Calculations with HSE03 in the unnamed code, one candidate at a time, look for a band gap of 6.428 eV within 0.200 eV among 9 crystals that contain lutetium. Geometries come from a relaxation with r2SCAN. Each candidate with its mean atomic mass, known beforehand:

```
candidate   structure  mean atomic mass (u)
LuInSi2O7          C2                 41.63
LaLuGa2O6       I-42m                 54.93
LaLuTi2O6       I-42m                 50.56
LuScSi2O7          C2                 35.28
LuYSi2O7           C2                 39.28
Lu3YNi4Sb4      P-43m                111.30
LaLuSc2O6       I-42m                 49.98
LaLuY2O6        I-42m                 58.77
LaLuIn2O6       I-42m                 63.95
```

Among crystals that contain lutetium, those with a higher mean atomic mass have mostly had a smaller band gap in earlier results, which guides the search.

For LaLuTi2O6, the first candidate, band gap is 0.000 eV. Below the target, so a lower mean atomic mass is tried next. LuScSi2O7, at 35.28 u, gives 6.440 eV. Match found after two runs: this crystal meets 6.428 eV within tolerance.